For ZrHfS4 (single layer), the question is what share of S replaced by Se gives a mean nearest-neighbour distance of 2.61 Å, within 0.01 Å. Runs at different settings were calculated in UPET 0.3.1 with PET-MAD-S 1.6+D3(BJ). Only a fixed set of settings is available for the runs, namely 0, 25, 50, 75 and 100 %.

At 25 %, the first calculation gives 2.57 Å. The result lies below the target, but with only one run it is not clear which way to move. A second run at 0 % gives 2.55 Å. A straight line through the last two runs reaches the target at about 75 %. The nearest setting available is 75 %, which gives 2.61 Å. The target of 2.61 Å is reached at 75 %, where the value is 2.61 Å. This needed three runs.